To establish the share of Ge replaced by Si at which the lattice parameter c of Ge3Sn (P3m1) equaled 6.872 Å to within 0.010 Å, a series of PET-OMat-S calculations was run in UPET. Only the settings 0, 33.3, 55.6, 88.9 and 100 % were available for the calculations.

The first run, at 100 %, gave 6.699 Å. With the first result too low at an end of the available range, all remaining candidates lay on a single side. 55.6 % was tried next and gave 6.812 Å. A linear estimate based on the last two runs gave about 32 %, and the next calculation was made at the nearest setting, 33.3 %. It gave 6.866 Å. The result was accordingly accepted as matching the target of 6.872 Å, and the search was stopped.

The runs described above were made in the order shown below.

```
share replaced (%)  c (Å)
100                 6.699
55.6                6.812
33.3                6.866
```